Finding a crystal with a specified effective hole mass among crystals of three elements

Which of 11 crystals of three elements reaches an effective hole mass of 0.74 mₑ, within 0.10 mₑ? We answer by computing candidates in turn with LDA in GPAW 26.7.0. Structural relaxation preceded these calculations and used PBEsol. The table gives the band gap of the candidates, taken from earlier calculations.

| candidate | structure | band gap (eV) |
|---|---|---|
| YAlO3 | cubic perovskite | 2.8 |
| Tl2SnSe3 | P-1 | 0.5 |
| Cd2SeS | Pm | 0.5 |
| Be3CdF8 | C2/m | 5.1 |
| NaAg3S2 | Ibam | 1.5 |
| SrHF | half-Heusler | 4.2 |
| YAlO3 | R-3 | 4.7 |
| Tl3AsS3 | R3m | 0.7 |
| MgZn4Se5 | R3m | 1.2 |
| PbPTe3 | P2_1/c | 0.4 |
| RbK5Cl6 | C2/m | 4.8 |

Among crystals of three elements, those with a larger band gap mostly have a larger effective hole mass, according to earlier results. The search uses this trend.

1. The first candidate is PbPTe3. Its effective hole mass comes out as 0.37 mₑ.
2. The value lies below the target, so we move to a larger band gap. Tl3AsS3 has 0.7 eV and gives 0.36 mₑ.
3. Tl3AsS3 does not follow the trend. Its result moves away from the target, so the band gap is not the sole guide. The search goes on. Since the value is below the target, we try MgZn4Se5, with a larger band gap of 1.2 eV. This gives 0.26 mₑ.
4. Against the rule of thumb, MgZn4Se5 increases the distance to the target. The band gap is thus not all that counts. Since the value is below the target, we try NaAg3S2, with a larger band gap of 1.5 eV. This gives 0.42 mₑ.
5. The result undershoots. A larger band gap should help, so we take YAlO3 (cubic perovskite) (2.8 eV). It returns 0.73 mₑ.

This crystal is therefore the one sought, and the search ends.